What pressure brings the melting point of Pt (fcc) to 2024.39 K, within 30.00 K? This was settled by calculations with r2SCAN, using VASP 6.6.1. A machine-learned potential gave a first melting point, which was then corrected to r2SCAN. The settings at which runs are possible are limited to 0, 5, 10 and 15 GPa.

The first run, at 0 GPa, gave 1581.17 K.

Since the first run already used an extreme setting and its value came out too low, the search could only continue in one direction. The next run was made at 10 GPa, which gave 2017.30 K.

The target of 2024.39 K is met within the tolerance, so no further runs were needed.